## Screening of crystals that contain lead for a chosen minimum direct gap

Among 10 crystals that contain lead, one with a minimum direct gap of 1.12 eV is sought. The tolerance is 0.06 eV. Calculations use PBE in FLEUR and cover one candidate per run. The crystal structures had been relaxed with PBEsol before these calculations.

The following table gives each candidate with its mean atomic mass, known beforehand.

\begin{tabular}{lrr}
\hline
candidate & structure & mean atomic mass (u) \\
\hline
Ba2TiPbO6 & P4/mmm & 62.57 \\
SnPbTe2 & P4/nmm & 145.28 \\
Cs2Pb2BrCl5 & Cmmm & 93.74 \\
Ag2PbS2 & P-3m1 & 97.41 \\
Mg2Pb2TeSe3 & R3m & 103.44 \\
SrTi2PbO6 & P4/mmm & 48.65 \\
CaPbO2 & P-6m2 & 69.82 \\
CdPbTe2 & P3m1 & 143.70 \\
SnPb6Te7 & R-3 & 161.08 \\
Pb5Te4S & I4/mmm & 157.85 \\
\hline
\end{tabular}

The choice of candidates relies on earlier results for crystals that contain lead. There, the minimum direct gap mostly falls as the mean atomic mass rises. Those with a higher mean atomic mass mostly have a smaller minimum direct gap.

SnPbTe2 is calculated first. It gives 0.27 eV.

The value lies below the target. So the next candidate should have a lower mean atomic mass. Cs2Pb2BrCl5 is chosen, at 93.74 u. Its result is 1.98 eV.

Too high. The next pick is Mg2Pb2TeSe3, whose mean atomic mass is higher, at 103.44 u. It gives 1.16 eV.

This crystal is the one sought. The search ends after three runs.